At which biaxial strain in the (111) plane does the minimum direct gap of MgO (rock salt) reach 6.239 eV, within 0.040 eV? This section answers the question with HSE06@PBE calculations in GPAW 26.7.0. The structures were taken from an earlier relaxation with PBE. Calculations are available only at -2.4, -1.2, 0, +1.2 and +2.4 %.

Beginning at +2.4 %, the calculation returns 5.694 eV. A value that is too low at the extreme setting of the range leaves only one direction open. The search continued with 0 % and obtained 6.239 eV. This meets the target 6.239 eV within the tolerance, and no further run is needed.